The question is which of 11 crystals that contain potassium has a formation energy of −3.290 eV/atom, within 0.100 eV/atom. The formation energy is calculated with WC in SIESTA 5.4.2, one candidate at a time. From earlier calculations, the mean nearest-neighbour distance of each candidate is already known:

| candidate | mean nearest-neighbour distance (Å) |
|---|---|
| KLaTi2O6 (Fm-3m) | 2.10 |
| KLiCu2Te2 (P-3m1) | 2.80 |
| KYO2 (R-3m) | 2.41 |
| KTiS2 (P-3m1) | 2.63 |
| KNa3O2 (Pn-3m) | 2.52 |
| KScO2 (R-3m) | 2.28 |
| K2TaNbO6 (Fm-3m) | 2.16 |
| K4ZnSb2 (C222_1) | 3.09 |
| K4CdBi2 (R-3m) | 3.24 |
| KBa2Nb3O9 (P-3m1) | 2.19 |
| KLaHf2O6 (Amm2) | 2.19 |

The choice is guided by a trend seen in earlier results for crystals that contain potassium: a larger mean nearest-neighbour distance mostly goes with a higher formation energy.

A first run on KBa2Nb3O9 yields −2.978 eV/atom. With the last result too high, KLaTi2O6 follows (mean nearest-neighbour distance 2.10 Å, which is smaller), and it gives −3.309 eV/atom. With that, the search is over, since this crystal meets the target within tolerance.